## Finding the biaxial strain in the (001) plane at which ZrHf3N4 (Cmmm) reaches a given volume per atom

The volume per atom of ZrHf3N4 (Cmmm) depends on the biaxial strain in the (001) plane. We seek the setting that gives 11.60 Å³, within 0.02 Å³, using calculations with MACE-MPA-0 in MACE. Runs may be carried out at -1.5, -0.75, 0, +0.75 and +1.5 %, and at no other settings.

The calculation at +0.75 %, our starting point, gives 11.90 Å³. Because stretching a crystal usually gives it more volume, a result that is too high tells us on which side of the current setting to look. The next run uses −0.75 % and yields 11.70 Å³. A straight line through the last two runs reaches the target at about −1.50 %. The nearest available setting is −1.5 %, which gives 11.60 Å³. The result therefore meets the target within the tolerance. In total, three runs were needed.

The following table gathers the runs just described, arranged in the order in which they were performed.

<table>
<tr><th>strain (%)</th><th>volume per atom (Å³)</th></tr>
<tr><td>0.75</td><td>11.90</td></tr>
<tr><td>−0.75</td><td>11.70</td></tr>
<tr><td>−1.5</td><td>11.60</td></tr>
</table>